### Searching crystals that contain nitrogen for a target minimum direct gap

We search 10 crystals that contain nitrogen for a minimum direct gap of 2.14 eV, with a tolerance of 0.10 eV, calculating one candidate at a time with r2SCAN+rVV10 in VASP.

The table below lists the volume per atom of every candidate, taken from earlier calculations.

| candidate | structure | volume per atom (Å³) |
|---|---|---|
| Sc3Al2InN6 | C2 | 10.570 |
| AlBN2 | Pmm2 | 10.738 |
| PdN2O6 | P2_1/c | 11.611 |
| AlBN2 | Cmm2 | 11.626 |
| GaInN2 | P-62m | 16.917 |
| GaN | P-6m2 | 13.161 |
| As3N5 | Imm2 | 11.162 |
| AlBN2 | Aem2 | 10.087 |
| InB5P3N3 | Amm2 | 13.537 |
| GaAlN2 | P-4m2 | 10.860 |

Among crystals that contain nitrogen, a larger volume per atom has mostly gone with a smaller minimum direct gap in earlier results. This helps us decide which candidate to try. We start with AlBN2 (Pmm2). Its minimum direct gap is calculated to be 3.32 eV. Too high. A larger volume per atom should help, so GaN is next, with a volume per atom of 13.161 Å³. It gives 2.01 eV. Since the value is too low, we try PdN2O6, whose volume per atom is smaller at 11.611 Å³. The result is 1.81 eV. The result for PdN2O6 moved away from the target, against the rule of thumb, so the volume per atom is not all that matters. The search continues. Since the value is too low, we try GaAlN2, whose volume per atom is smaller at 10.860 Å³. The result is 3.36 eV. The value lies above the target, and the next choice is therefore As3N5, with a larger volume per atom of 11.162 Å³. Its result is 2.06 eV. That matches the target of 2.14 eV within the tolerance, and the search is complete after five runs.